A c-axis product of resistivity and mean free path to order: picking from crystals that contain molybdenum

Among 11 crystals that contain molybdenum, we look for one whose c-axis product of resistivity and mean free path is 8.80 ×10⁻¹⁶ Ω m², give or take 0.50 ×10⁻¹⁶ Ω m², using PBEsol in VASP 6.6.1 to calculate one candidate after another. Each candidate's Fermi velocity has been calculated before. The values are as follows.

| candidate | mean Fermi velocity (×10⁵ m/s) |
|---|---|
| NiWMo (P3m1) | 3.47 |
| TaMo (P4/nmm) | 7.15 |
| MoP (WC type) | 6.27 |
| TaMo3 (P4/mmm) | 6.93 |
| Ru2WMo (P4/mmm) | 5.25 |
| WMoN2 (P-6m2) | 6.40 |
| WMoGe (P3m1) | 3.01 |
| InMo3 (P4/mmm) | 3.31 |
| AlRu2Mo (P4/mmm) | 3.84 |
| IrMo3 (P-6m2) | 4.16 |
| AlWMo (I4mm) | 3.55 |

Earlier results for crystals that contain molybdenum show that those with a higher Fermi velocity mostly have a smaller c-axis product of resistivity and mean free path. This guides the choice of the next candidate.

Calculated first, Ru2WMo yields a c-axis product of resistivity and mean free path of 5.69 ×10⁻¹⁶ Ω m².

The value is below the target, so the next choice is IrMo3, with a lower Fermi velocity of 4.16 ×10⁵ m/s, and it gives 8.64 ×10⁻¹⁶ Ω m².

The value lies within the tolerance, which makes this crystal the answer to the search.